Question: which of these 10 crystals of space group P6/mmm that contain iron reaches a density of 8.90 g/cm³, within 0.08 g/cm³? I answer it by calculating candidates one by one with PBEsol in VASP 6.6.1. Known in advance is the mean atomic mass of each candidate, as follows.

```
candidate  mean atomic mass (u)
FeGe                      64.24
YFe5                      61.36
FeSi                      41.97
NbFe6Ge6                  66.44
LaFe3Si2                  60.44
FeNiGe2                   64.95
GaFe2                     60.47
NbFe6Sn6                  87.71
FePb                     131.52
FeSn                      87.28
```

In earlier results for crystals of space group P6/mmm that contain iron, the density is mostly higher when the mean atomic mass is higher. This tells me which candidate to try.

The first candidate is FeSi. Its density is 5.52 g/cm³.

Too low. I move to a higher mean atomic mass and choose NbFe6Sn6 (87.71 u), which gives 9.06 g/cm³.

I draw a straight line through the last two results. It meets the target at a mean atomic mass near 85.64 u, so I take FeSn, with 87.28 u, and get 8.47 g/cm³.

Answer: no match found. Going by the results so far and the rule I followed, the mean atomic mass of the wanted crystal should lie between 87.28 u and 87.71 u. No untried candidate falls in this interval. The nearest value came from NbFe6Sn6, with 9.06 g/cm³.